SiC (P6_3mc): finding the share of Si replaced by Ge that gives a chosen lattice parameter c

The target is a lattice parameter c of 10.2021 Å for SiC (P6_3mc), to within 0.0200 Å. Runs with PBEsol in the unnamed code at different values of the share of Si replaced by Ge are used to locate it. We were able to run the calculations at 0, 25, 50, 75 and 100 %, and at no other settings.

We begin at 100 %, which yields 10.5660 Å. Since the value from the first run is too high and that run already used the end of the range, every remaining candidate lies on one side. The next candidate, 50 %, gives 10.3249 Å. A straight line through the last two runs reaches the target at about 25 %. The nearest available setting is 25 %, which gives 10.2087 Å. This lies within the tolerance, which completes the search.